Finding the strain along [1-100] under uniaxial stress that gives Ru4Si3Ge (R3) a set uniaxial stress

Using PBEsol in the unnamed code, we searched for the strain along [1-100] under uniaxial stress giving a uniaxial stress of -3.2 GPa for Ru4Si3Ge (R3), to within 0.7 GPa. Only the settings -2.4, -1.2, +1.2 and +2.4 % were accessible to the calculations.

Starting at -2.4 %, we obtained -7.3 GPa. +1.2 % came next and gave 3.2 GPa. It was chosen because the value had been too low and more stretching needs more tensile stress. From a straight line through the last two points, the target lay at about -1.0 %. The run at -1.2 %, the nearest setting, gave -3.5 GPa. It was within the tolerance, so the search stopped there.